### A target maximum gap near the Fermi level among cadmium-doped crystals

We calculate the maximum gap near the Fermi level of 12 cadmium-doped crystals one by one with PBEsol in VASP until one reaches 2.00 eV within 0.10 eV. The table below collects the distance to the site's neighbours of every candidate from earlier calculations.

```json
[
  {"candidate": "ZnS", "crystal structure": "R3m", "defect": "Cd-doped, cell of 30 atoms", "mean distance to neighbours (Å)": 2.4888},
  {"candidate": "GaNO4", "crystal structure": "I-4", "defect": "Cd-doped, cell of 24 atoms", "mean distance to neighbours (Å)": 2.1555},
  {"candidate": "AlIn5P6", "crystal structure": "P-4m2", "defect": "Cd-doped, cell of 48 atoms", "mean distance to neighbours (Å)": 2.5339},
  {"candidate": "Na2SO4", "crystal structure": "Fddd", "defect": "Cd-doped, cell of 28 atoms", "mean distance to neighbours (Å)": 2.5998},
  {"candidate": "CaTaAlO5", "crystal structure": "C2/c", "defect": "Cd-doped, cell of 32 atoms", "mean distance to neighbours (Å)": 2.0997},
  {"candidate": "ZnSnO3", "crystal structure": "R-3", "defect": "Cd-doped, cell of 40 atoms", "mean distance to neighbours (Å)": 2.2853},
  {"candidate": "GaInCu2O4", "crystal structure": "P-3m1", "defect": "Cd-doped, cell of 32 atoms", "mean distance to neighbours (Å)": 2.2313},
  {"candidate": "BiSbTe3", "crystal structure": "–", "defect": "Cd-doped, sheet, cell of 20 atoms", "mean distance to neighbours (Å)": 3.0578},
  {"candidate": "MgZn2O3", "crystal structure": "Cm", "defect": "Cd-doped, cell of 36 atoms", "mean distance to neighbours (Å)": 2.1685},
  {"candidate": "Mg3TeSeS", "crystal structure": "P3m1", "defect": "Cd-doped, cell of 24 atoms", "mean distance to neighbours (Å)": 2.6174},
  {"candidate": "AlCuTeS", "crystal structure": "I2_12_12_1", "defect": "Cd-doped, cell of 32 atoms", "mean distance to neighbours (Å)": 2.6357},
  {"candidate": "ScInN2", "crystal structure": "P3m1", "defect": "Cd-doped, −1% biaxial strain in the (0001) plane, cell of 36 atoms", "mean distance to neighbours (Å)": 2.2353}
]
```

Among cadmium-doped crystals, a larger distance to the site's neighbours mostly goes with a smaller maximum gap near the Fermi level, according to earlier results. The search uses this to pick the next candidate.

We calculate Cd-doped CaTaAlO5 first and obtain 3.46 eV. Since the result is too high, the next candidate has a larger distance to the site's neighbours. We choose Cd-doped ZnS (2.4888 Å) and obtain 1.98 eV. The value lies within the tolerance, so this is the crystal in question and no further candidates need checking.